We want to find, among 11 crystals of space group I-4m2, one with a volume per atom of 25.2 Å³, give or take 0.6 Å³. I calculate the volume per atom with LDA in VASP 6.6.1 for one candidate after the other. The mean atomic mass of each candidate is already known and is listed below.

| candidate | mean atomic mass (u) |
|---|---|
| Be4CdTe5 | 78.65 |
| LuFeNiB2C | 53.86 |
| GeSb2Te2Se2 | 104.18 |
| In2CuAsS2 | 72.04 |
| GeSb2Se4 | 90.29 |
| LiLaBi2O7 | 61.44 |
| TiWC | 81.24 |
| Al2InSb2As | 81.20 |
| RbHg2AsSe | 128.11 |
| LiLaGa3 | 71.00 |
| Sc2GeTe2Se2 | 82.24 |

Among crystals of space group I-4m2, a higher mean atomic mass has mostly gone with a larger volume per atom in earlier results. That helped decide which candidate to try.

I started with LiLaBi2O7, which gave 14.5 Å³. The value is too low, so the next choice was Sc2GeTe2Se2, whose mean atomic mass is higher at 82.24 u. It came out at 24.5 Å³. That is too low, so the next candidate has a higher mean atomic mass: GeSb2Se4, with 90.29 u. It gave 24.9 Å³. Since that is close enough to 25.2 Å³, this crystal is the one the search was meant to find, and the search ends after three runs.